We search for the strain along [001] under uniaxial stress that gives Al2CoAg (P4/mmm) a maximum zone-centre phonon frequency without LO shift of 333 cm⁻¹ within 1 cm⁻¹. The maximum zone-centre phonon frequency without LO shift is calculated with MACE-MPA-0 in MACE 0.3.16. Only the settings -1, 0, +1 and +2 % are available for calculation.

The first run, at 0 %, gives 344 cm⁻¹. This value is too high. One run does not show which way to move, so a second run is made at −1 %. It gives 350 cm⁻¹. A straight line through the last two runs reaches the target at about +1.8 %. The nearest available setting is +2 %, which gives 332 cm⁻¹. The deviation from 333 cm⁻¹ is within the tolerance. In total, the search took three runs.